Using the unnamed code with HSE06, 8 point defects in crystals that contain germanium are screened one at a time for a maximum gap near the Fermi level of 3.040 eV, within 0.100 eV. For each candidate, the distance to the site's neighbours is already known from earlier calculations:

| candidate | crystal structure | defect | mean distance to neighbours (Å) |
|---|---|---|---|
| Cu2GeO4 | I4_1/amd | Ga-doped, cell of 28 atoms | 1.8617 |
| La2MgGeO6 | R-3 | Sb-doped, cell of 70 atoms | 2.0712 |
| In2GeTe | I-42d | As-doped, cell of 32 atoms | 2.6832 |
| ZnAg2GeSe4 | I-4 | Cl-doped, cell of 32 atoms | 2.7215 |
| BeCdGe2P4 | I-4 | Cu-doped, cell of 40 atoms | 2.2841 |
| GeSe2 | I-42d | Si-doped, cell of 48 atoms | 2.2832 |
| MgGeP2 | I-42d | 25% Pb | 2.5701 |
| ZnCu2GeS4 | I-42m | 3.12% Cl | 2.5403 |

For point defects in crystals that contain germanium, earlier results link a larger distance to the site's neighbours to a smaller maximum gap near the Fermi level in most cases. The choice of candidates follows that trend. Starting with Sb-doped La2MgGeO6 gives a maximum gap near the Fermi level of 4.192 eV. The value is above target. A larger distance to the site's neighbours should help, so Cu-doped BeCdGe2P4 (distance to the site's neighbours 2.2841 Å) was run next and gives 1.592 eV. Too low. Moving to a smaller distance to the site's neighbours, the next candidate is Si-doped GeSe2 (2.2832 Å), which gives 2.657 eV. After three runs, the search ends without a candidate. The guiding rule and the data collected place the required distance to the site's neighbours between 2.0712 Å and 2.2832 Å, and no remaining untried candidate lies there. Closest result: Si-doped GeSe2, with 2.657 eV.